Finding the share of Al replaced by Ga that gives Al2O3 (C2/m) a chosen band gap

This search looks for the share of Al replaced by Ga that gives Al2O3 (C2/m) a band gap of 3.8 eV. The tolerance is 0.1 eV. Each run uses PBE+D3 in GPAW. The crystal structures were relaxed beforehand with PBEsol. The search is limited to 0, 25, 50, 75 and 100 %. Runs cannot be made at any other setting.

The first run is at 100 %. It gives 2.3 eV. No setting lies past the one used first. That first value was too low. The search can therefore move in one direction only. It moves to 50 %, which gives 3.3 eV. A linear estimate from the last two runs points to about 25 %. The closest setting that can be used is 25 %. The result there is 3.8 eV. The target is met. The search ends here, after three runs.